The question here is which of 17 single layers has an effective electron mass of 0.41 mₑ, within 0.02 mₑ. We calculate the effective electron mass one candidate at a time with r2SCAN+rVV10 in VASP. From earlier calculations, we already know the band gap of each candidate:

| candidate | band gap (eV) |
|---|---|
| SnS2 | 1.95 |
| NbSn2BiO6 | 3.04 |
| Bi2BrClO2 | 2.96 |
| Al3In3Te2Se4 | 1.92 |
| Sb4Te3Se3 | 0.41 |
| SnSe | 1.36 |
| ScInTe3 | 0.84 |
| GeO | 2.73 |
| SiSeS | 1.02 |
| Sn2SeS3 | 1.44 |
| ScBiTe2S | 1.15 |
| GeSnSb4Te8 | 0.61 |
| WMoTe4 | 1.17 |
| AlGa2In3Te2Se4 | 1.79 |
| GeSn2Se3S3 | 0.88 |
| ZrNCl | 2.20 |
| SnPbTe2 | 1.11 |

Among single layers, earlier results show that a larger band gap mostly comes with a larger effective electron mass. This guides which candidate we try next. First up is ScBiTe2S, with an effective electron mass of 0.17 mₑ. This is below the target. The next crystal is WMoTe4, whose band gap of 1.17 eV is larger. It gives 0.40 mₑ. That settles it: this is the crystal we were looking for, found after two runs.